I want to find the strain along [100] under uniaxial stress at which GaAl3N4 (Pm) has a band gap of 3.40 eV, to within 0.01 eV. The runs use WC in SIESTA 5.4.2. All structures had first been relaxed using PBEsol. Runs are possible only at the following settings: 0, +1.2, +2.4 and +3.6 %.

I start at 0 %, which gives 3.58 eV.

The value from the first run, taken at an end of the range, was too high. The settings left to try all lie on the same side of it. Of these, +2.4 % is next, with a result of 3.41 eV. This meets the target of 3.40 eV within the tolerance, which ends the search.